## Finding the strain along [001] under uniaxial stress that gives ZrNbMn (Imma) a chosen uniaxial stress

At which strain along [001] under uniaxial stress does the uniaxial stress of ZrNbMn (Imma) reach 1.8 GPa, within 0.2 GPa? Calculations with PBE in VASP answer the question. Calculations are available only at -1.6, -0.8, +0.8 and +1.6 %.

Starting at -1.6 %, the result is -1.7 GPa.

The value found up to this point is too low. More stretching needs more tensile stress, so the search moves to -0.8 %, where the result is -0.8 GPa.

By a linear estimate from the last two runs, the target lies at about +1.51 %. The closest setting that can be used is +1.6 %, and it gives 1.7 GPa.

The target is reached within the tolerance, and the search finishes here.